The question addressed here is at which strain along [001] under uniaxial stress the volume per atom of AlRu (CsCl type) reaches 13.534 Å³, within 0.008 Å³, and calculations with CP2K 2026.2 at the PBE level are used to answer it. It should be kept in mind that the available settings are limited to -1.6, -0.8, 0, +0.8 and +1.6 %.

At 0 %, the initial calculation yields 13.618 Å³. The result so far was too high, and since stretching a crystal usually gives it more volume, the next run used -1.6 %, which gave 13.537 Å³. The result is therefore close enough to the target, and the search concluded after two runs.